Calculations with PBEsol in CP2K are made for one candidate after another, to find which of 17 crystals that contain tungsten has a formation energy of -2.26 eV/atom within 0.09 eV/atom.

Known values of the mean atomic mass for the candidates are as follows.

```
candidate,mean atomic mass (u)
HfW7N8 (Cmmm),98.59
HfW2N3 (I4/mmm),98.03
W2As3 (C2/m),118.49
AlCoW (P3_112),89.92
Nb2WMoO10 (P-4m2),44.69
WGeO5 (Cm),48.07
WMo3C4 (Imm2),64.97
Zr3CoRuWSi3 (Pm),77.97
TiRu6W (P4/mmm),104.77
WMoSiB (P3m1),79.67
TiWN2 (R-3m),64.93
HfWCN (R3m),97.09
ZrWGe2O8 (Cmm2),45.69
Hf3W2N5 (R-3m),97.32
Ta6W (Fmmm),181.36
TiWO4 (Cmmm),49.28
VW (R-3m),117.39
```

The choice is guided by earlier results for crystals that contain tungsten: in these, a higher mean atomic mass mostly accompanies a higher formation energy.

The search begins with TiRu6W. Its formation energy is calculated as -0.10 eV/atom. Since the result is too high, Nb2WMoO10 is chosen next for its lower mean atomic mass of 44.69 u. The result is -2.29 eV/atom. This lies within the tolerance of the target, and the crystal is the one looked for. The search ends after two runs.